Using PET-OMat-S in UPET, I looked for the biaxial strain in the (001) plane that brings the strain normal to the plane of CaCrO4 (I4_1/amd) to 0.5 %, to within 0.1 %. I should say that runs are possible at -1.5, -0.75, +0.75 and +1.5 % and at nothing in between.

The first setting tried was +1.5 %, and it gave −0.7 %. The value so far is too low. Since a crystal that is stretched in a plane usually gets thinner across it, the next setting belongs on the side that corrects this, so I tried +0.75 %, which gives −0.4 %. A straight line through the last two runs reaches the target at about −1.50 %. The nearest setting available is −1.5 %, which gave 0.9 %. The linear estimate from the two latest runs is about −0.81 %. At −0.75 %, the nearest setting available, the result was 0.4 %. That meets the target within the tolerance, so there was no need to go further. In all, the search used four runs.